The question is which shear strain between [110] and [001] brings the band gap of AlSb (zinc blende) to 1.883 eV, within 0.006 eV. Calculations with G0W0@r2SCAN in VASP answer it. All crystal structures come from an earlier relaxation with HSE06. The set of possible settings is limited to 0, +0.75, +1.5 and +2.25 %.

The search starts at +2.25 %. The result is 1.800 eV.

The first setting lay at the edge of the range. The resulting value was too low. The search could only continue in one direction. It continued with +0.75 %. The value there is 1.885 eV.

This is close enough to 1.883 eV. The search is complete.